The task is to find, among 10 bismuth-doped crystals that contain indium, a crystal with a change in volume per atom of 0.85 % to within 0.03 %. Each candidate is calculated in turn with r2SCAN in VASP. Earlier calculations provide the distance to the site's neighbours for every candidate, as summarised below.

| candidate | crystal structure | defect | mean distance to neighbours (Å) |
|---|---|---|---|
| In2SbAs | P3m1 | Bi-doped, cell of 36 atoms | 2.86 |
| InTe | rock salt | Bi-doped, cell of 32 atoms | 3.16 |
| Mg2InSbN4 | Pmn2_1 | Bi-doped, cell of 32 atoms | 2.12 |
| InN | wurtzite | Bi-doped, cell of 36 atoms | 2.32 |
| MgHfIn2O6 | P-3m1 | Bi-doped, cell of 40 atoms | 2.42 |
| In2O3 | R-3c | Bi-doped, cell of 40 atoms | 2.34 |
| In | I4/mmm | Bi-doped, cell of 32 atoms | 3.40 |
| In2S3 | R-3c | Bi-doped, cell of 40 atoms | 2.78 |
| InP | rock salt | Bi-doped, cell of 32 atoms | 2.82 |
| In2CdSnAs4 | I-42m | Bi-doped, cell of 32 atoms | 2.78 |

The choice of candidates was guided by earlier results for bismuth-doped crystals that contain indium, in which a larger distance to the site's neighbours mostly came with a smaller change in volume per atom.

1. Starting with Bi-doped MgHfIn2O6, the calculated change in volume per atom is 2.96 %.
2. The value exceeds the target, so the next candidate has a larger distance to the site's neighbours. This is Bi-doped In, with 3.40 Å, and it gives 0.84 %.

This crystal therefore meets the target of 0.85 %, which completes the search after two runs.